Target: a volume per atom of 24.57 Å³ ± 0.40 Å³. Candidates: 12 crystals of space group P3m1 that contain arsenic. Method: PBEsol, VASP 6.6.1, one candidate per run.

For each candidate the mean atomic mass is known in advance. The table gives these values.

| candidate | mean atomic mass (u) |
|---|---|
| NaLi5As2 | 26 |
| GaIn5As5N | 86 |
| Ga4As3P | 67 |
| AlGa2As2P | 58 |
| ZnGeAsP | 61 |
| Ga6As5P | 69 |
| LaAlAsP | 68 |
| Ga2AsP | 61 |
| AlGa3In2As6 | 76 |
| InAu2As2P | 115 |
| Al3InAsN3 | 39 |
| InB3As2N2 | 41 |

Earlier work on crystals of space group P3m1 that contain arsenic shows that a higher mean atomic mass is mostly found together with a larger volume per atom, and this is used to direct the search.

The first candidate is ZnGeAsP, and its volume per atom comes out at 21.20 Å³. Too low. Moving to a higher mean atomic mass, the search takes AlGa3In2As6, whose mean atomic mass is 76 u, and obtains 24.52 Å³. This crystal is therefore the one sought, and no further candidates are examined.